## Identification of a crystal of prescribed density of states near the Fermi level among crystals that contain nitrogen

A density of states near the Fermi level of 0.378 states/eV per atom, within 0.010 states/eV per atom, was sought among 9 crystals that contain nitrogen by calculating one candidate at a time with LDA in FLEUR. Before the present calculations, all structures had been relaxed using r2SCAN+D3(BJ).

Known values of mean atomic mass for the candidates are given in the table.

```
candidate  structure  mean atomic mass (u)
MoN         P6_3/mmc                    55
Mo2N            R-3m                    69
Ba2N            R-3m                    96
ZnSiN2         P-6m2                    30
CuN2        fluorite                    31
MoN          WC type                    55
MoN        rock salt                    55
Ca2N            R-3m                    31
Sr2N            R-3m                    63
```

In the search, use was made of the tendency, seen in earlier results for crystals that contain nitrogen, of a higher mean atomic mass to go mostly with a higher density of states near the Fermi level.

The first candidate is Ba2N, whose density of states near the Fermi level was calculated as 0.667 states/eV per atom. As the value exceeded the target, Mo2N, whose mean atomic mass is lower at 69 u, was calculated next and gave 0.572 states/eV per atom. Too high a result led to the choice of a crystal with a lower mean atomic mass, namely MoN (P6_3/mmc) (55 u), which yielded 0.385 states/eV per atom. Since the result corresponds to the target of 0.378 states/eV per atom, this crystal was taken as the one sought.